**Finding the share of Ge replaced by Sn that gives Si5Ge3 (Amm2) a chosen lattice parameter b**

For Si5Ge3 (Amm2), the aim is a lattice parameter b of 8.1347 Å, within 0.0200 Å. The share of Ge replaced by Sn is varied, and each setting is calculated with r2SCAN in VASP. Calculations are available only at 0, 33.3, 66.7 and 100 %.

The initial run is made at 33.3 % and gives 7.9748 Å. The result lies below the target. A single run gives no direction, so the next run is at 0 %. This yields 7.8087 Å. Fitting a straight line through the last two runs suggests about 65 %. At 66.7 %, the nearest available setting, the value is 8.1396 Å. This result is within the tolerance. No further run is needed.

The complete sequence of runs is given in the table that follows.

```
share replaced (%)	b (Å)
33.3	7.9748
0	7.8087
66.7	8.1396
```